# Search over biaxial strain in the (010) plane for a set band gap in Ga2B3N5 (Cm)

Question: which biaxial strain in the (010) plane brings the band gap of Ga2B3N5 (Cm) to 2.945 eV, within 0.020 eV? Method: PBEsol in VASP. The settings that can be computed are -1.5, -0.75, 0, +0.75 and +1.5 %.

At 0 %, the first result is 2.845 eV. This is too low. One run does not show which way to go, so a second run is made at -1.5 %. It gives 3.041 eV. The next setting comes from a straight line through the last two runs, which gives about -0.77 %. The nearest available choice is -0.75 %. The run there gives 2.943 eV. The result meets the target within the tolerance. No further runs are needed.